Calculations with LDA in CP2K 2026.2, done one candidate at a time, are used to find which of 10 films that contain cobalt has a work function of 4.85 eV within 0.04 eV. Earlier calculations give the mean nearest-neighbour distance of each candidate, as listed below.

| candidate | crystal structure | film | mean nearest-neighbour distance (Å) |
|---|---|---|---|
| VCoSi(110) | – | 12 Å, Si at the surface | 2.2506 |
| CoNi2Si6(100) | Immm | 3.8 Å | 2.2700 |
| CoSbS(100) | Pmn2_1 | 9.1 Å | 2.2219 |
| La2Co2SiSn(100) | – | 8 Å, Sn at the surface | 2.4720 |
| CoNiSi4(101) | P4/mmm | 6.2 Å | 2.2591 |
| CaCo2P2(100) | I4/mmm | 3.8 Å | 2.2503 |
| ZnCoAsBr(11-20) | R3m | 3.5 Å | 2.3252 |
| Co2Sn3Bi(101) | – | 8 Å, Bi at the surface | 2.5816 |
| ZrCo2Si2(100) | I4/mmm | 7.4 Å | 2.3034 |
| CoB(001) | Pnma | 7.8 Å | 1.8876 |

In earlier results for films that contain cobalt, crystals whose mean nearest-neighbour distance is larger mostly had a smaller work function. The search follows this rule within the family.

For CoNiSi4(101), the first candidate, the calculation gives 5.09 eV.

With the result too high, ZnCoAsBr(11-20) is chosen for its larger mean nearest-neighbour distance of 2.3252 Å. It returns 4.70 eV.

From a linear estimate the target lies near a mean nearest-neighbour distance of 2.2998 Å. Among the candidates left, ZrCo2Si2(100) at 2.3034 Å is closest. It returns 4.79 eV.

Since the result falls short of the target, CoNi2Si6(100) follows, its mean nearest-neighbour distance being smaller at 2.2700 Å. The result is 4.83 eV.

This is the crystal the search was looking for, found after four runs.